LuScSi2O7 (C2): determination of the biaxial strain in the (010) plane that yields a target volume per atom

It is to be determined at which biaxial strain in the (010) plane the volume per atom of LuScSi2O7 (C2) reaches 12.164 Å³, within 0.020 Å³. This is answered by calculations with MACE-MPA-0 in MACE. Runs are possible at the following settings only: -1.6, -0.8, 0, +0.8 and +1.6 %.

Starting at 0 %, the first result is 12.262 Å³.

The value obtained so far is too high. Since stretching a crystal usually gives it more volume, the next run is made with -0.8 %, which gives 12.165 Å³.

The target is thereby met within the tolerance, so no further runs are made.